At which pressure does the lattice parameter a of Cr2MoCN2 (Amm2) reach 2.650 Å, within 0.001 Å? We answer this with PBEsol calculations in the unnamed code. The accessible settings are restricted to 0, 2, 4 and 6 GPa.

The run at 4 GPa returns 2.654 Å. The result so far is too high. Given that pressure usually shortens the lattice parameters, 6 GPa is run next and yields 2.650 Å. This satisfies the tolerance, and the search is complete after two runs.